# Biaxial strain in the (0001) plane needed for a chosen mean nearest-neighbour distance in Ba2CuO2F (R-3m)

We look for the biaxial strain in the (0001) plane at which Ba2CuO2F (R-3m) has a mean nearest-neighbour distance of 2.2200 Å. A deviation of up to 0.0007 Å is accepted. Each run is a PBEsol calculation with the unnamed plane-wave code. Runs can be done at -1, 0, +1 and +2 % and nowhere else. Any answer has to come from one of these settings.

The search begins at +2 %, with a result of 2.2288 Å.
The last result is too high. The relevant physics is that stretching a crystal usually moves its atoms apart. +1 % lies on the side this suggests. Its result is 2.2246 Å.
The last two runs suggest, by a straight line, a setting of about -0.1 %. The closest we can use is 0 %. It gives 2.2201 Å.
The result falls within the tolerance. The search is done, with three runs in total.

Here is the full list of runs. The order is the order in which they were made.

```
strain (%)  mean nearest-neighbour distance (Å)
2                                        2.2288
1                                        2.2246
0                                        2.2201
```